# Finding the pressure that gives Ga2SbAs (R3m) the lattice parameter c we want

So, for Ga2SbAs (R3m): which pressure brings its lattice parameter c to 20.71 Å, to within 0.03 Å? We'll work it out with PBE, using SIESTA 5.4.2. The runs are limited to 0, 1.5, 3, 4.5 and 6 GPa, with nothing in between.

We start at 0 GPa and get 20.88 Å.

We know that pressure usually shortens the lattice parameters. With the current value too high, the sensible next step is 1.5 GPa, and that gives 20.71 Å. So we're within the tolerance, and that ends the search.